**Finding the strain along [110] under uniaxial stress that gives SrHfO3 (P4/mbm) a chosen transverse strain**

What strain along [110] under uniaxial stress gives SrHfO3 (P4/mbm) a transverse strain of 0.130 %, within 0.020 %? PBEsol calculations in VASP provide the answer. Calculations are available only at -1.5, -0.75, +0.75 and +1.5 %.

The first run, at −1.5 %, gives 0.249 %.

−0.75 % comes next and gives 0.123 %. It was chosen because the value so far is too high and a crystal that is stretched in one direction usually shrinks across it. That lies close enough to the target of 0.130 %, and the search stops here.